Among 8 crystals of space group Cmcm, we want one whose maximum zone-centre phonon frequency without LO shift is 118 cm⁻¹, within 20 cm⁻¹. The maximum zone-centre phonon frequency without LO shift comes from PET-OMat-S calculations in UPET 0.3.1, one crystal at a time.

The table below shows the mean nearest-neighbour distance for each candidate. These values come from earlier calculations.

| candidate | mean nearest-neighbour distance (Å) |
|---|---|
| K4Bi3 | 3.4336 |
| CrHSe2 | 2.1503 |
| LaAu | 3.1692 |
| K4Sb3 | 3.3127 |
| Si | 2.3533 |
| ThZn4Co | 2.5891 |
| K4As3 | 3.0258 |
| Cs2PdAs2 | 2.9265 |

We use a trend from earlier results. In crystals of space group Cmcm, a larger mean nearest-neighbour distance usually comes with a lower maximum zone-centre phonon frequency without LO shift.

1. The search begins with ThZn4Co, which gives 239 cm⁻¹.
2. This is too high. So we pick a crystal with a larger mean nearest-neighbour distance: K4As3, with 3.0258 Å. It gives 237 cm⁻¹.
3. The result is too high. Next comes a crystal with a larger mean nearest-neighbour distance. We take LaAu (3.1692 Å) and get 112 cm⁻¹.

So this crystal is the one we wanted. We stop.